Target minimum direct gap of BaCdAs2O7 (P-1): determination of the required biaxial strain in the (001) plane

For BaCdAs2O7 (P-1), the biaxial strain in the (001) plane giving a minimum direct gap of 4.488 eV within 0.007 eV is located with HSE06@PBE calculations in GPAW 26.7.0. Structures relaxed beforehand with PBEsol were used. Only -1.5, 0, +1.5 and +3 % are supported as settings for new runs.

The first run, at 0 %, gives 4.449 eV. This is too low, and the direction is not yet known, so a second run is made at +3 %. It gives 4.334 eV. Linear estimation from the last two runs gives about -1.0 %. The run is made at -1.5 %, the closest available, with the result 4.483 eV. Since the target is reached within the tolerance, the search is complete.